## Matching a target density of states near the Fermi level among crystals of space group P3m1 that contain selenium

Among 10 crystals of space group P3m1 that contain selenium, a crystal with a density of states near the Fermi level of 0.52 states/eV per atom, within 0.03 states/eV per atom, was sought. Candidates were calculated one after another with PBEsol in SIESTA. Earlier calculations had already given the volume per atom of every candidate. These values were as follows.

```
candidate  volume per atom (Å³)
GaCuSe2                  22.500
FeCuSe2                  21.076
CdSnTeSe                 33.212
InCuSeS                  23.290
CoCuSe2                  19.524
NiCuSe2                  19.306
NiTeSe                   19.952
MnCuSe2                  22.001
PtTeSe                   22.431
ZnCoSeO                  15.846
```

Among crystals of space group P3m1 that contain selenium, a larger volume per atom had mostly gone with a lower density of states near the Fermi level in earlier results, and the candidates were chosen accordingly. First, GaCuSe2 was calculated, giving 0.17 states/eV per atom. The result fell short of the target, and CoCuSe2, whose volume per atom was 19.524 Å³, was chosen for its smaller volume per atom. It gave 0.91 states/eV per atom. From the last two results, a straight line gave a volume per atom of roughly 21.092 Å³ for the target. FeCuSe2, with 21.076 Å³, was nearest among those left and gave 1.01 states/eV per atom. Against the rule of thumb, the result for FeCuSe2 lay further from the target than before. The volume per atom thus did not account for everything, and the search proceeded. A result that high called for a larger volume per atom. The next candidate, PtTeSe, with a volume per atom of 22.431 Å³, gave 0.35 states/eV per atom. A linear estimate through the last two results suggested a volume per atom near 22.082 Å³. The nearest remaining candidate, MnCuSe2 at 22.001 Å³, yielded 0.52 states/eV per atom. This was the crystal that had been looked for, and the search ended.